## Finding the strain along [010] under uniaxial stress that gives TiSi2 (Cmcm) a desired volume per atom

To find out which strain along [010] under uniaxial stress gives TiSi2 (Cmcm) a volume per atom of 14.425 Å³, within 0.020 Å³, we carry out a series of PBE calculations in VASP. Calculations are available only at the following settings: -2, -1, 0, +1 and +2 %.

We begin at −2 % and obtain 14.143 Å³. With the result too low, we can rely on a simple physical fact: stretching a crystal usually gives it more volume. The setting that this suggests next is 0 %, and it gives 14.336 Å³. A linear estimate from the last two points puts the target near +0.9 %, so we run at +1 %, the closest setting, and obtain 14.434 Å³. This is close enough to 14.425 Å³ to end the search, which took three runs in total.